This search determines the share of Hf replaced by Zr that gives HfB2 (P6/mmm) a longitudinal speed of sound of 8.5 km/s within 0.1 km/s. Each run is a PBEsol calculation in VASP. Results can be obtained for 0, 33.3, 66.7 and 100 %, and for no setting in between or beyond.

A first run at 100 % yields 9.6 km/s. The first run used the setting at one end of the range. Its value was too high. Only settings on one side are left, so 66.7 % is next. It gives 8.6 km/s. This is within the tolerance, and the search ends here.